To find which of 11 crystals that contain sulfur reached a band gap of 2.05 eV, within 0.08 eV, candidates were calculated singly with PBE+D3(BJ) in GPAW 26.7.0. The atomic positions and cells came from an earlier relaxation with PBE.

The mean atomic mass was already known for every candidate, as the table below lists.

| candidate | mean atomic mass (u) |
|---|---|
| CuSbS2 (Pnma) | 62.4 |
| Sn4TeSeS6 (Cm) | 72.8 |
| Zn4TeSeS2 (P-4m2) | 66.5 |
| ZnS (P3m1) | 48.7 |
| Cd3Se2S (Imm2) | 87.9 |
| ZnPb4Se4S4 (R3m) | 102.9 |
| Zn2SeS (P3m1) | 60.4 |
| Cd3SeS2 (P3m1) | 80.1 |
| AlGaCdS4 (I-4) | 48.2 |
| Zn8SeS7 (Pm) | 51.7 |
| KInCuS3 (Imm2) | 52.3 |

This rule held for crystals that contain sulfur in earlier results: those with a higher mean atomic mass mostly had a smaller band gap. It shaped the order of the search.

The search began with KInCuS3, which gave 0.00 eV.

Since the value was below the target, AlGaCdS4 was tried next, with a lower mean atomic mass of 48.2 u. The result was 2.33 eV.

A linear estimate from the last two results pointed to a mean atomic mass of roughly 48.7 u. The closest candidate left was ZnS (48.7 u), which gave 2.01 eV.

The search stopped at ZnS, whose value of 2.01 eV met the target. It had taken three runs.